Which of the crystals that contain sulfur has the wanted mean nearest-neighbour distance

Question: which of the 12 crystals that contain sulfur reaches a mean nearest-neighbour distance of 2.25 Å, within 0.02 Å? It is answered by calculating one candidate at a time with LDA in the unnamed plane-wave code. The mean atomic mass of each candidate is already known:

```
candidate	structure	mean atomic mass (u)
Ba4SeS7	P1	71.06
Zr2SN2	P6_3/mmc	48.50
In2CS	R3m	68.43
Zn5CdS2O4	P3m1	47.29
AlAgS2	P3m1	49.74
Fe2SeS	P-6m2	55.68
ZrWS4	P-6m2	67.22
Sn2CS2	I4/mmm	62.71
TeSO6	R-3	31.96
Cs2RbTaS8	I-42m	65.73
NbS	NiAs type	62.48
NbWMo2S8	P-6m2	60.43
```

Among crystals that contain sulfur, a higher mean atomic mass has mostly gone with a larger mean nearest-neighbour distance in earlier results, so the search uses this as a guide.

For NbS, the first candidate, the calculation gives 2.49 Å. Since the value is too high, the search moves to a lower mean atomic mass. The choice is Zr2SN2 (48.50 u), which gives 2.24 Å. Match found. The search is complete after two runs.